**Finding a crystal with a set ionisation energy among films that contain nitrogen**

Which of 9 films that contain nitrogen has an ionisation energy of 3.3 eV, within 0.1 eV? To answer this, the ionisation energy was calculated one candidate at a time using PBEsol in VASP. The table below gives the band gap for each candidate, taken from earlier calculations.

\begin{tabular}{lrrr}
\hline
candidate & crystal structure & film & band gap (eV) \\
\hline
YScAlN3(11-20) & P3m1 & 8.0 Å & 0.69 \\
GaInN2(010) & – & 12 Å, In at the surface & 0.52 \\
YScN2(010) & C2/m & 8.3 Å & 0.27 \\
YAlN2(11-20) & R-3m & 4.8 Å & 0.32 \\
K4TeC4S3N4(010) & – & 13 Å, Te at the surface & 3.55 \\
CsCNO(100) & Pnma & 7.8 Å & 4.41 \\
BN(11-20) & wurtzite & 10.2 Å & 3.96 \\
Mg3BN3(110) & P4/mmm & 6.5 Å & 0.55 \\
In4AsP2N(11-20) & R3m & 4.0 Å & 1.61 \\
\hline
\end{tabular}

Among films that contain nitrogen, previous results suggest that when the band gap is larger, the ionisation energy is mostly higher too, so this relation was used to select candidates.

I started with In4AsP2N(11-20), and its ionisation energy comes out as 5.4 eV. Since the result is too high, I chose a crystal with a smaller band gap next, namely YScN2(010) (0.27 eV), and it gives 3.0 eV. From a linear estimate based on the last two results, the target lies at a band gap of about 0.44 eV. I therefore chose GaInN2(010), the nearest remaining candidate with 0.52 eV, which gives 5.2 eV. A linear estimate from the last two results places the target near a band gap of 0.30 eV. Among the candidates left, YAlN2(11-20) is closest at 0.32 eV, and its result is 3.3 eV. Since this result lies within the tolerance, this crystal is the one being looked for, and the search was complete after four runs.